# Worked example: the biaxial strain in the (100) plane at which AlInP2 (P-4m2) reaches a given mean nearest-neighbour distance

Worked exercise: using PBEsol in VASP 6.6.1, determine the biaxial strain in the (100) plane for which the mean nearest-neighbour distance of AlInP2 (P-4m2) equals 2.429 Å to within 0.001 Å. Runs are available at 0, +0.8, +1.6 and +2.4 % only, so the answer must be sought among these settings.

Starting at 0 %, the result is 2.420 Å. It is known that stretching a crystal usually moves its atoms apart. With the present result too low, that points us towards +0.8 %, and the calculation there gives 2.427 Å. Not far enough yet, although the direction is right. A run further on, at +2.4 %, returns 2.442 Å. The runs at +0.8 % and +2.4 % bracket the target. A run at +1.6 %, inside that interval, yields 2.434 Å. The target of 2.429 Å lies between the results for +0.8 % and +1.6 %, which are neighbouring settings, but neither result is within the tolerance. The closer of the two is +0.8 %, with 2.427 Å. A straight line between the two results reaches the target at about +1.03 %.